## Tuning the volume per atom of VSiC2 (P3m1) by biaxial strain in the (0001) plane

For VSiC2 (P3m1), we seek the biaxial strain in the (0001) plane at which the volume per atom equals 10.71 Å³ within 0.02 Å³, using PET-OMAD-S calculations in UPET. For reference, the available settings are -1.6, -0.8, 0, +0.8 and +1.6 %, and no others.

We begin at 0 %, which gives 10.83 Å³.

A value that is too high calls for a change of setting, and stretching a crystal usually gives it more volume. The next choice is -1.6 %, with a result of 10.61 Å³.

The last two points define a straight line that meets the target at about -0.87 %. At -0.8 %, the closest available setting, the value is 10.72 Å³.

This falls within the tolerance, so the search is complete.